# Finding the strain along [0001] under uniaxial stress that gives ScHf3 (P6_3/mmc) a chosen mean nearest-neighbour distance

At which strain along [0001] under uniaxial stress does the mean nearest-neighbour distance of ScHf3 (P6_3/mmc) reach 3.132 Å, within 0.003 Å? Calculations with PBE in VASP answer this. The choice is limited to -1.6, -0.8, 0, +0.8 and +1.6 %, since runs are possible only there.

Starting at -0.8 %, the value is 3.119 Å. So far the result is too low, and stretching a crystal usually moves its atoms apart. The search therefore continues with +0.8 %, giving 3.147 Å. A straight line through the last two runs reaches the target at about -0.06 %. The nearest available setting, 0 %, gives 3.133 Å. This meets the target of 3.132 Å within the tolerance after three runs.